Task: find which of 13 crystals of four elements had a maximum zone-centre phonon frequency without LO shift of 647.8 cm⁻¹, within 20.0 cm⁻¹. The maximum zone-centre phonon frequency without LO shift was calculated with PET-OMAD-S+D3(BJ) in UPET, one candidate at a time.

Earlier calculations had given the bulk modulus for every candidate. These values are listed below.

```
candidate            bulk modulus (GPa)
Sc2Ga3InN6 (P-3m1)                215.5
AlGa3SbAs3 (Amm2)                  64.5
In3SbAsP (Imm2)                    56.6
Y2ScAlN4 (Cm)                     180.0
Ga3SbAsP (Imm2)                    67.8
Mg2Cd2Te3Se (Fmm2)                 43.4
MgCdPI (P3m1)                      31.2
Y2GaInN4 (P-42m)                  133.8
YSc2InN4 (I-4m2)                  186.7
Y2Al3GaN6 (P3m1)                  210.0
Mg2ZnCdTe4 (P3m1)                  42.7
Rb2GeSnBr6 (P4/mmm)                24.7
Y2Sc3GaN6 (C2/m)                  192.5
```

Among crystals of four elements, a higher bulk modulus had mostly gone with a higher maximum zone-centre phonon frequency without LO shift in earlier results. The search was steered by this.

A first calculation on Ga3SbAsP gave a maximum zone-centre phonon frequency without LO shift of 337.8 cm⁻¹. Too low, so a crystal with a higher bulk modulus was taken next: Y2Sc3GaN6 (bulk modulus 192.5 GPa). It gave 637.5 cm⁻¹. That matched the target of 647.8 cm⁻¹ within the tolerance, and the search among crystals stopped here.